### Searching crystals that contain arsenic for a target minimum direct gap

Using GPAW 26.7.0 with r2SCAN+D3(BJ), we go through 13 crystals that contain arsenic, one at a time, to find a minimum direct gap of 0.717 eV within 0.070 eV. The geometries used here come from an earlier relaxation with r2SCAN. For every candidate, the mean atomic mass is already known and listed here.

| candidate | structure | mean atomic mass (u) |
|---|---|---|
| Al2In2Sb3As | Pmm2 | 90.5 |
| BaAs | P-6m2 | 106.1 |
| BAsO4 | I-4 | 25.0 |
| LiAsSe2 | Cc | 60.0 |
| In5As2P3 | C2 | 81.7 |
| AlAs | wurtzite | 51.0 |
| Ga3AlAs4 | P3m1 | 67.0 |
| Al5As2P3 | C2 | 37.8 |
| Al2Ga4As3P3 | P3m1 | 54.2 |
| GaInAs2 | P-4m2 | 83.6 |
| Al2InSb2As | Cm | 81.2 |
| AlGa4As5 | Cm | 68.0 |
| AlGaIn2As4 | Cm | 78.3 |

Earlier results give us a hint for crystals that contain arsenic. Those whose mean atomic mass is higher mostly have a minimum direct gap that is smaller, so we pick candidates with that in mind.

The search begins with GaInAs2, which gives 0.311 eV.

Too low. We move to AlGaIn2As4, whose mean atomic mass is lower at 78.3 u, and get 0.709 eV.

That matches the target of 0.717 eV, so this is the crystal we were looking for, found after two runs.